ScRu (CsCl type): density as a function of biaxial strain in the (001) plane

The question is at which biaxial strain in the (001) plane the density of ScRu (CsCl type) reaches 7.78 g/cm³, within 0.01 g/cm³. Calculations with PBEsol in Quantum ESPRESSO answer it. The permitted settings are -1.5, -0.75, 0, +0.75 and +1.5 %. Runs at other settings are not possible.

The first run, at 0 %, gives 7.64 g/cm³.

The value so far is too low. It is known that stretching a crystal usually lowers its density. The next setting is chosen on the side this points to. That setting is −1.5 %. It gives 7.78 g/cm³.

This lies within the tolerance, and the search ends.